This section searches 8 crystals of two elements for a band gap of 5.0 eV within 0.2 eV, calculating one candidate after another with HSEsol in VASP 6.6.1. Structures: relaxed with r2SCAN prior to these calculations. For every candidate the mean atomic mass is available in advance:

| candidate | structure | mean atomic mass (u) |
|---|---|---|
| SiGe3 | Cmcm | 61.49 |
| Mg3As2 | Pn-3m | 44.55 |
| RuSb2 | Pnnm | 114.86 |
| WO2 | rutile | 71.95 |
| SiO2 | P3_221 | 20.03 |
| In2O3 | R-3c | 55.53 |
| TiO2 | P6_222 | 26.62 |
| GaAs | wurtzite | 72.32 |

Rule from earlier results, limited to crystals of two elements: a higher mean atomic mass mostly goes with a smaller band gap. This rule guides the choice.

1. Starting with In2O3, the calculated band gap is 2.6 eV.
2. The result falls short of the target. The next candidate has a lower mean atomic mass: TiO2 (26.62 u), giving 4.9 eV.

The tolerance is met, and this crystal is the one looked for. The search took two runs.